We wanted to find the pressure at which the lattice parameter b of AlGaAsP (Pmm2) came to 3.91 Å, within 0.01 Å, and answered this with PET-OMat-S+D3(BJ) calculations in UPET. Calculations were limited to the settings 0, 1.5, 3 and 4.5 GPa.

Starting at 0 GPa, we found 3.93 Å. The result so far was too high. Since pressure usually shortens the lattice parameters, the next run used 3 GPa, which gave 3.89 Å.

Treating the last two results as lying on a straight line gave an estimate of about 1.5 GPa, so the next run was made at 1.5 GPa, yielding 3.91 Å. The result was close enough to 3.91 Å, within the tolerance, and the search stopped here.